### Which of the crystals with the wurtzite structure meets a target minimum direct gap

Among 11 crystals with the wurtzite structure, which one reaches a minimum direct gap of 3.474 eV, within 0.400 eV? Calculations with G0W0@PBE in VASP 6.6.1 go through them one at a time. Structure relaxation was done separately, with r2SCAN, ahead of the calculations reported here.

The table below gives the known mean atomic mass of each candidate.

```
candidate	mean atomic mass (u)
GaP	50.35
InP	72.90
LiF	12.97
CdTe	120.00
GaAs	72.32
AlAs	50.95
BP	20.89
MgO	20.15
BN	12.41
AlP	28.98
AlN	20.49
```

Earlier results for crystals with the wurtzite structure show that those with a higher mean atomic mass mostly have a smaller minimum direct gap, which helps guide the choice.

The search opens with CdTe, and the result is 1.325 eV.

That is too low, so a crystal with a lower mean atomic mass is next: InP, whose mean atomic mass is 72.90 u. It gives 1.139 eV.

Contrary to the rule of thumb, InP moved the result away from the target. Other factors besides mean atomic mass are at work, so the search continues. Since the value falls short, we turn to AlAs, with a lower mean atomic mass of 50.95 u. The result is 2.574 eV.

Joining the last two results with a straight line suggests a mean atomic mass near 37.18 u. Among those left, AlP is nearest with 28.98 u. It comes out at 3.334 eV.

That matches 3.474 eV closely enough, so this crystal is the one.